At which thickness of a film with (100) faces does the mean nearest-neighbour distance of TaPd8 (I4/mmm) come to 2.6405 Å, within 0.0030 Å? We answer this with PBEsol calculations in the unnamed plane-wave code. Runs are available at 4.1, 8.2, 12.4 and 16.5 Å and at no other setting.

Our first run uses 16.5 Å and returns 2.6923 Å. The opening run at the edge of the range returns a value above the target. That leaves settings on one side only, and 8.2 Å comes next, with a result of 2.6771 Å.

Still short of the target, we push on in the same direction to 4.1 Å, which gives 2.6419 Å. This is within the tolerance, so the search ends.